Among 16 crystals that contain oxygen, we want one with a density of 5.907 g/cm³, accepting a deviation of up to 0.200 g/cm³. The candidates are run one by one with SevenNet-l3i5 in SevenNet.

The following table lists the mean atomic mass of each candidate, known before the search.

```
candidate   structure  mean atomic mass (u)
KLiTa2O6           C2                 50.39
MnFeBi2O6          R3                 62.47
SrZr2SnO6        Pmm2                 48.48
Hf3NbO8          C222                 63.03
LaY2ScO6         P3m1                 45.77
V2ZnP4O14         P-1                 24.53
KScPb2O6         Amm2                 59.44
Sr3Zr2NbO9     P4/mmm                 45.48
LaScNb2O8         I-4                 41.47
HfTiO4           Pmmm                 48.39
AlNiBi2O6      P4/mmm                 59.96
KNb2BiO6         Amm2                 52.99
Ag2Sb8O21        C2/m                 49.22
HfSiO4             C2                 45.10
TiRu3O8          P2/m                 39.92
Sr2TiPbO6        P4mm                 52.63
```

A useful guide comes from earlier results for crystals that contain oxygen: where the mean atomic mass is higher, the density is mostly higher as well.

The search begins with V2ZnP4O14, with a density of 3.316 g/cm³. Since the value is too low, we picked LaScNb2O8, which has a higher mean atomic mass of 41.47 u. The result is 5.327 g/cm³. A straight line through the last two results puts the target at a mean atomic mass of about 46.36 u. Of the remaining candidates, LaY2ScO6 (45.77 u) comes nearest, and it gives 5.466 g/cm³. The last two results define a straight line that reaches the target at a mean atomic mass of about 59.41 u. Among those left, KScPb2O6 is closest (59.44 u), and its result is 6.198 g/cm³. A linear estimate from the two most recent results gives a mean atomic mass of about 54.01 u. The nearest remaining crystal is KNb2BiO6, with 52.99 u, and it gives 6.382 g/cm³. For KNb2BiO6 the value went the wrong way, which shows that the mean atomic mass alone does not decide the outcome. Since the value is too high, we picked KLiTa2O6, which has a lower mean atomic mass of 50.39 u. The result is 5.857 g/cm³. This crystal meets the target within the tolerance, so no further candidates were needed after six runs.